How the share of Cu replaced by Pd controls the density of Cu3AsP (Pmm2)

Using PBEsol in VASP, we look for the share of Cu replaced by Pd that brings the density of Cu3AsP (Pmm2) to 6.29 g/cm³, within 0.09 g/cm³. What we have to work with is a fixed set of settings, namely 0, 16.7, 66.7, 83.3 and 100 %.

Beginning at 66.7 %, the result is 7.43 g/cm³. That is too high, and from a single run we can't tell which way to move, so the second run goes at 0 %. It gives 6.25 g/cm³. So we have hit the target of 6.29 g/cm³ within the tolerance, and it took two runs in total. For exactly 6.29 g/cm³, interpolation between the runs gives about 2.3 %.